Search over 11 crystals of space group P-3m1 for a minimum optical phonon frequency of 43 cm⁻¹, to within 3 cm⁻¹. Calculations: PBEsol in the unnamed plane-wave code, one crystal at a time. The candidates and their bulk moduli, known from earlier runs:

```
candidate,bulk modulus (GPa)
AlCu2Ag,130.4
Rb2PdC2,35.1
Cs2PdC2,32.9
Ta2MoC3,347.7
AlGaCu2O4,174.7
LaMg2Ge2,57.2
Y3Mg2Zn,48.8
K2PdC2,37.9
Y2O3,151.1
TiAlMoC,173.3
Mg2SnS3,71.4
```

Within crystals of space group P-3m1, earlier results suggest that a higher bulk modulus mostly means a higher minimum optical phonon frequency. Candidates picked with that in mind. Run 1: Y3Mg2Zn, with a minimum optical phonon frequency of 72 cm⁻¹. Result above target. Next candidate Cs2PdC2, whose bulk modulus of 32.9 GPa is lower. It gives 26 cm⁻¹. Too low, so next a crystal with a higher bulk modulus: K2PdC2 (bulk modulus 37.9 GPa), which gives 53 cm⁻¹. Since the last result is too high, tried Rb2PdC2 (a lower bulk modulus, 35.1 GPa) and got 38 cm⁻¹. Stopping the search here. Judging by the results and the rule behind the search, the wanted bulk modulus should lie between 35.1 GPa and 37.9 GPa, and there is no untried candidate in that range. Closest so far is Rb2PdC2 at 38 cm⁻¹, against a target of 43 cm⁻¹.